### Finding the biaxial strain in the (0001) plane that gives TiSi2C3 (P3m1) a target density

The density of TiSi2C3 (P3m1) depends on the biaxial strain in the (0001) plane, and PBEsol runs in Quantum ESPRESSO 7.5 are used to find where it reaches 3.558 g/cm³, within 0.010 g/cm³. Calculations can be performed at -4.5, -3, -1.5 and 0 % only.

Starting at 0 %, the run returns 3.474 g/cm³. The current value is too low. Since stretching a crystal usually lowers its density, the next run uses -1.5 %, which gives 3.555 g/cm³. The target of 3.558 g/cm³ is met within the tolerance after two runs.